This search uses PET-OMAD-S in UPET to calculate the density of 10 crystals that contain tellurium, one at a time, until one comes to 4.864 g/cm³ within 0.100 g/cm³.

Already known for all candidates is the mean atomic mass, listed below.

```
candidate   structure  mean atomic mass (u)
YTeF             R-3m                 78.50
Li2Cu2TeSe       P4mm                 57.92
Al2TeC            R3m                 48.39
GePbTeSe          R3m                121.60
ZnCd3Te4        Pm-3m                114.13
HgPbTe2        P6_3mc                165.75
Zn5TeSeS3        Imm2                 62.97
MgPb4TeSe4        R3m                129.66
Pt2TeS         P2_1/m                137.46
AgSbTeSe          R3m                109.05
```

For crystals that contain tellurium, earlier data suggest the mean atomic mass and the density mostly rise together: a higher mean atomic mass usually means a higher density. This steers the search.

1. Candidate one is ZnCd3Te4, and it gives 7.282 g/cm³.
2. That is too high, so a crystal with a lower mean atomic mass is next: Zn5TeSeS3, whose mean atomic mass is 62.97 u. It gives 4.876 g/cm³.

This crystal fits the target, and the search ends here.